Among 11 films that contain silicon, a crystal with an ionisation energy of 8.399 eV, within 0.100 eV, is sought. Calculations with LDA in VASP are carried out for one candidate after another. Prior to these calculations, all structures were relaxed with PBEsol.

The following table lists the candidates together with their band gap, taken from earlier calculations.

\begin{tabular}{lrrr}
\hline
candidate & crystal structure & film & band gap (eV) \\
\hline
Si5Ge(100) & Imm2 & 5.8 Å, H-capped & 1.357 \\
SiGe2Sn(11-20) & R3m & 4.1 Å, H-capped & 1.766 \\
SiO2(001) & P4\_12\_12 & 8.8 Å & 3.526 \\
Si3Ge2(001) & C2/m & 10.6 Å, H-capped & 1.151 \\
Si2Ge(100) & C2/m & 11.7 Å, H-capped & 0.874 \\
CaMgSi(001) & Pnma & 4.1 Å & 0.428 \\
HfSiO4(010) & Cmmm & 9.8 Å & 0.920 \\
SnSiO4(010) & Cmmm & 9.7 Å & 1.313 \\
CsRbSiI5Br(010) & Imm2 & 15.9 Å & 0.228 \\
HfSiC2(11-20) & R3m & 9.8 Å & 0.764 \\
SiGe(110) & zinc blende & 13.7 Å, H-capped & 0.822 \\
\hline
\end{tabular}

The choice was guided by earlier results for films that contain silicon, in which the ionisation energy is mostly higher where the band gap is larger. CaMgSi(001) is calculated first. An ionisation energy of 2.848 eV is obtained. A crystal with a larger band gap is required, as the last value is too low. SiO2(001), whose band gap is 3.526 eV, yields 8.338 eV. The target of 8.399 eV is matched within the tolerance by this crystal, and the search was closed after two runs.